This section describes a search among 11 crystals of space group P3m1 for a Fermi velocity of 7.722 ×10⁵ m/s (tolerance 0.100 ×10⁵ m/s). Candidates were calculated sequentially with r2SCAN in VASP. Earlier calculations provide the mean nearest-neighbour distance for every candidate. These values are collected in the following table.

| candidate | mean nearest-neighbour distance (Å) |
|---|---|
| ScBSb2 | 2.42 |
| AlWN2 | 1.90 |
| MgSiSb2 | 2.61 |
| PdTeSe | 2.62 |
| ScBP2 | 2.13 |
| ScBAs2 | 2.22 |
| HfWC | 2.19 |
| HfTiCN | 2.20 |
| CoPtMo2 | 2.66 |
| BAsPN | 1.81 |
| InAu2Pd | 2.78 |

Previous results for crystals of space group P3m1 show a general tendency for the Fermi velocity to be higher when the mean nearest-neighbour distance is larger, and candidates were chosen with this in mind.

Starting with HfWC, the calculated Fermi velocity is 2.325 ×10⁵ m/s.

As the result falls short of the target, we turned to InAu2Pd, whose mean nearest-neighbour distance is larger (2.78 Å). The calculated value is 7.665 ×10⁵ m/s.

Its value matches the target of 7.722 ×10⁵ m/s within the tolerance, so this is the crystal being looked for.